The target is a Young's modulus of 41.8 GPa, within 2.0 GPa, among 9 crystals of space group I-4m2 that contain arsenic. Calculations with PET-MAD-S 1.6 in UPET were done for one candidate at a time. Values of the formation energy from earlier calculations are available for all the candidates and are listed in the table.

```
candidate	formation energy (eV/atom)
InB2Sb2As	0.2344
Al5In2As7	-0.5352
AlGa4As5	-0.4781
Al2GaAsN2	-0.6835
In5SbAs2P2	-0.3252
In3SbAs2	-0.3153
Ga3SbAs2	-0.3537
Al3Ga2As4P	-0.5652
Al3SbAs2	-0.4687
```

The choice of candidates was guided by earlier results for crystals of space group I-4m2 that contain arsenic, in which a higher formation energy is mostly accompanied by a lower Young's modulus.

1. For the first candidate, In3SbAs2, the Young's modulus is 60.7 GPa.
2. Since the result is too high, I moved to InB2Sb2As, whose formation energy is higher at 0.2344 eV/atom, and this gives 41.8 GPa.

This is within the tolerance, so this crystal is the one that was being looked for.